The question is which of 13 aluminium vacancies has a defect formation energy of 8.168 eV, within 0.300 eV. We calculate the defect formation energy for one candidate at a time, with MACE-MPA-0 in MACE 0.3.16. Previous calculations provide the outward shift of the neighbours of all candidates, and we summarise them in the table that follows.

| candidate | crystal structure | defect | mean outward shift of neighbours (Å) |
|---|---|---|---|
| AlN | wurtzite | Al vacancy, +1% biaxial strain in the (0001) plane, cell of 35 atoms | 0.235 |
| ScAl3Ga4N8 | Pm | Al vacancy (site 3 of 3), cell of 31 atoms | 0.319 |
| TiNbAl2Ru4 | P4/mmm | Al vacancy (site 1 of 2), cell of 31 atoms | -0.028 |
| Al4BiAs3 | P3m1 | Al vacancy (site 3 of 4), cell of 31 atoms | -0.516 |
| TiNbAl6 | C2/m | Al vacancy (next to 8 Al, 2 Nb and 2 Ti), cell of 23 atoms | -0.019 |
| Al3Ga4As7 | R3m | Al vacancy (site 1 of 3), cell of 41 atoms | -0.234 |
| AlSb | wurtzite | Al vacancy, −0.75% biaxial strain in the (0001) plane, cell of 35 atoms | -0.270 |
| Al4CuIrRu2 | Pmmm | Al vacancy (next to 4 Cu and 4 Ru), cell of 31 atoms | -0.086 |
| YScAlN3 | Pm | Al vacancy (6-fold site), cell of 23 atoms | 0.146 |
| AlPt | P2_13 | Al vacancy, cell of 31 atoms | 0.013 |
| AlGa2P3 | P3m1 | Al vacancy, cell of 23 atoms | -0.140 |
| YAlO3 | Pnma | Al vacancy, cell of 39 atoms | 0.146 |
| CrAl | P4/nmm | Al vacancy, cell of 31 atoms | -0.032 |

To guide the choice, we rely on a trend seen in earlier results for aluminium vacancies: where the outward shift of the neighbours is larger, the defect formation energy is mostly higher as well.

1. We begin with the Al vacancy in AlGa2P3. Result: 3.326 eV.
2. Too low. The next candidate should have a larger outward shift of the neighbours, so we take the Al vacancy in YScAlN3, whose outward shift of the neighbours is 0.146 Å. Result: 6.751 eV.
3. Joining the two latest results by a straight line, we expect the target near an outward shift of the neighbours of 0.264 Å. We take the Al vacancy in AlN, whose outward shift of the neighbours of 0.235 Å is nearest, and obtain 8.354 eV.

The calculation for the Al vacancy in AlN gives 8.354 eV, which meets the target of 8.168 eV. In total, three runs were needed.